A maximum zone-centre phonon frequency without LO shift of 249.60 cm⁻¹, within 30.00 cm⁻¹, is the target for a search among 8 crystals of space group I-4m2. Each candidate is calculated in turn with HISS in the unnamed plane-wave code. Values of volume per atom from earlier calculations are available for all candidates. They are given below.

```
candidate  volume per atom (Å³)
BaMgAl3                   24.98
BaMgGa3                   23.62
SiGeSn2O8                 10.71
Be4CdTe5                  24.47
Hf2SiGeO8                 11.08
Ti2SiGeO8                  9.83
Zr2SiGeO8                 11.18
BaMgSi3                   22.15
```

The choice is guided by earlier results for crystals of space group I-4m2, in which a larger volume per atom mostly came with a lower maximum zone-centre phonon frequency without LO shift. For BaMgSi3, the first candidate, a maximum zone-centre phonon frequency without LO shift of 341.33 cm⁻¹ is obtained. As the last value lies above the target, BaMgGa3, with a larger volume per atom of 23.62 Å³, follows. It yields 231.85 cm⁻¹. This result is close enough to 249.60 cm⁻¹, and the crystal is taken as the one sought. In total, two runs were made.